Strain along [110] under uniaxial stress required for a target volume per atom in Cu2Sb (P4/nmm)

Task: find the strain along [110] under uniaxial stress at which the volume per atom of Cu2Sb (P4/nmm) reaches 15.680 Å³, within 0.006 Å³. Calculations with AM05 in VASP answer this. Calculations can be set up at -1.5, -1, -0.5 and 0 % and at no other settings.

The first run, at 0 %, gives 15.746 Å³. The current value is too high, and stretching a crystal usually gives it more volume. The search therefore moves to −1 %. The result there is 15.691 Å³. Not far enough yet. A run further on, at −1.5 %, gives 15.661 Å³. Look at −1.5 % and −1 %. No other setting lies between them. The target of 15.680 Å³ falls between their results. But both results miss the tolerance. So the search ends with −1 % as the closest, at 15.691 Å³. Drawing a straight line between the two results gives about −1.18 %.